We are looking for a crystal with a formation energy of -3.12 eV/atom, give or take 0.10 eV/atom, among 14 crystals that contain magnesium. Each candidate is calculated in turn with MACE-MPA-0, using MACE 0.3.16.

The volume per atom of each candidate is known from earlier calculations:

| candidate | structure | volume per atom (Å³) |
|---|---|---|
| CaYMg4 | F-43m | 27.1 |
| MgZn2TeS2 | Imm2 | 24.3 |
| MgSnSb2 | R3m | 34.8 |
| BaMgSO | R3m | 20.3 |
| MgTiO3 | R3c | 10.6 |
| Mg3CdO4 | P-4m2 | 13.3 |
| MgSn2O5 | Cmcm | 13.4 |
| Mg2Zn2TeSe2S | P-42_1m | 25.9 |
| Mg2Pt | antifluorite | 20.4 |
| Mg2ZrTiO6 | Fm-3m | 12.7 |
| MgHg3S4 | P3m1 | 26.1 |
| MgSeO4 | Cmcm | 12.8 |
| MgHgO2 | P-4m2 | 15.0 |
| K2MgPbO4 | F-43m | 24.1 |

The choice is steered by earlier results for crystals that contain magnesium, in which volume per atom and formation energy mostly rise together, a larger volume per atom going with a higher formation energy.

Starting with MgHg3S4: -0.45 eV/atom. Above target, hence a candidate with a smaller volume per atom: Mg2ZrTiO6, with 12.7 Å³, giving -2.60 eV/atom. Since that is too high, MgTiO3 is run next for its smaller volume per atom (10.6 Å³). It gives -3.09 eV/atom. That matches the target of -3.12 eV/atom. Search closed after three runs.